Using PBE+U in VASP, we calculate the maximum atomic spin moment of 14 crystals that contain gallium one at a time until one reaches 4.3 μB, within 0.2 μB. For reference, the table lists the volume per atom of each candidate, taken from earlier calculations.

<table>
<tr><th>candidate</th><th>structure</th><th>volume per atom (Å³)</th></tr>
<tr><td>Ga4Ni2O9</td><td>Pbam</td><td>13.19</td></tr>
<tr><td>Gd4GaNi</td><td>F-43m</td><td>25.66</td></tr>
<tr><td>Eu14Ga3As9P3</td><td>R3</td><td>27.78</td></tr>
<tr><td>Na2Mn3GaO8</td><td>C2/c</td><td>11.56</td></tr>
<tr><td>Ga2Co2Bi2O9</td><td>Pbam</td><td>12.67</td></tr>
<tr><td>Eu2Y4Ga17Ag5</td><td>C2/m</td><td>19.88</td></tr>
<tr><td>Gd3ZnGaS7</td><td>P6_3</td><td>21.85</td></tr>
<tr><td>EuZn2GaGe</td><td>P4/nmm</td><td>20.28</td></tr>
<tr><td>EuZnGa3</td><td>Pm-3m</td><td>20.66</td></tr>
<tr><td>VGaO2F2</td><td>C2/c</td><td>12.67</td></tr>
<tr><td>LiVGaO4</td><td>C2/c</td><td>10.63</td></tr>
<tr><td>Sr2MnGaF9</td><td>P2_1</td><td>14.83</td></tr>
<tr><td>MgGaFeO4</td><td>Ccc2</td><td>13.51</td></tr>
<tr><td>GdGaRh</td><td>Pnma</td><td>19.65</td></tr>
</table>

Since earlier results for crystals that contain gallium show that a larger volume per atom mostly comes with a larger maximum atomic spin moment, we choose the next candidate with this in mind. The first candidate is Sr2MnGaF9, whose maximum atomic spin moment comes out at 4.7 μB. That is too high, so the next candidate should have a smaller volume per atom: MgGaFeO4, with 13.51 Å³, which gives 4.3 μB. MgGaFeO4 meets the target of 4.3 μB with 4.3 μB, after two runs.